# Finding the biaxial strain in the (001) plane that gives MnO2 (P4_2nm) the wanted density

For MnO2 (P4_2nm), I want to know at which biaxial strain in the (001) plane the density equals 5.23 g/cm³ to within 0.01 g/cm³. I run VASP with PBE at a series of settings to find out. I have set up calculations at -3, -2, -1 and 0 % only. Settings between these values are not possible.

My first calculation was at 0 %. The result is 5.11 g/cm³.

The value so far was too low. Since stretching a crystal usually lowers its density, I moved to -2 %, on the side this points to, and obtained 5.23 g/cm³.

This is within the tolerance, so I stopped the search after two runs.